The question was which of 11 crystals of three elements had an effective hole mass of 3.5 mₑ, within 0.1 mₑ. The effective hole mass was calculated for one candidate at a time with PBEsol in GPAW.

Below, each candidate is listed with its minimum direct gap, taken from earlier calculations.

| candidate | minimum direct gap (eV) |
|---|---|
| AlGa5As6 (Cm) | 0.556 |
| TaAlO4 (I-4m2) | 2.478 |
| Be4HgTe5 (I-4) | 2.246 |
| Ca5TeSe4 (I4/m) | 2.279 |
| ZrSnO4 (Pc) | 3.156 |
| KYS2 (R-3m) | 2.875 |
| HfSnO4 (I4_1/a) | 3.107 |
| LiNO3 (R-3c) | 3.366 |
| Mg4GeBr4 (P-43m) | 0.631 |
| ZnSiO3 (R-3c) | 2.648 |
| RbInSe2 (R-3m) | 1.274 |

The choice of candidates followed earlier results for crystals of three elements, in which a larger minimum direct gap mostly came with a larger effective hole mass.

The calculation for AlGa5As6, the starting candidate, gave 0.1 mₑ. Since the value fell short of the target, the next candidate was ZrSnO4, with a larger minimum direct gap of 3.156 eV. Its result was 2.3 mₑ. Too low. The search moved to a larger minimum direct gap and chose LiNO3, at 3.366 eV, which gave 3.5 mₑ. With this result the crystal sought was found, and no further candidates were calculated.